The biaxial strain in the (0001) plane at which SnSeS (P6_3mc) reaches a target mean nearest-neighbour distance

The question here is which biaxial strain in the (0001) plane sets the mean nearest-neighbour distance of SnSeS (P6_3mc) to 2.669 Å, within 0.002 Å, and we answer it with rev-vdW-DF2 calculations in Quantum ESPRESSO. Only the settings 0, +1, +2 and +3 % are open to calculation.

At 0 %, the first run yields 2.658 Å.

The current result is too low. It is known that stretching a crystal usually moves its atoms apart. The search accordingly steps to +1 %, where the value becomes 2.669 Å. This is close enough to the target of 2.669 Å, which ends the search after two runs.